Picking a crystal with a set density from crystals of space group Pmmm

To find a crystal among 10 crystals of space group Pmmm with a density of 14.3 g/cm³ (within 0.4 g/cm³), I calculated candidates one at a time using MACE-MPA-0 in MACE.

The mean atomic mass is already known for every candidate, as listed below.

<table>
<tr><th>candidate</th><th>mean atomic mass (u)</th></tr>
<tr><td>NbAlB4</td><td>27</td></tr>
<tr><td>Ni3Pd2Pt3</td><td>122</td></tr>
<tr><td>ZrTi3N4</td><td>36</td></tr>
<tr><td>TaNbV2O8</td><td>42</td></tr>
<tr><td>Fe3NiSi8</td><td>38</td></tr>
<tr><td>VAlB4</td><td>20</td></tr>
<tr><td>TaAlB4</td><td>42</td></tr>
<tr><td>Ti2AlCu</td><td>47</td></tr>
<tr><td>MnFePdPt</td><td>103</td></tr>
<tr><td>Fe2Co3Pt3</td><td>109</td></tr>
</table>

To pick the next candidate, it helps that earlier results for crystals of space group Pmmm show the density mostly rising with the mean atomic mass: a higher mean atomic mass tends to mean a higher density.

1. I began with NbAlB4 and got a density of 5.1 g/cm³.
2. Too low. Moving to a higher mean atomic mass, the next candidate is Fe2Co3Pt3 at 109 u, giving 13.7 g/cm³.
3. The last two results, joined by a straight line, reach the target at a mean atomic mass of about 115 u. So next is Ni3Pd2Pt3, with 122 u, giving 14.5 g/cm³.

With that, the search is over, since this crystal meets the target within tolerance.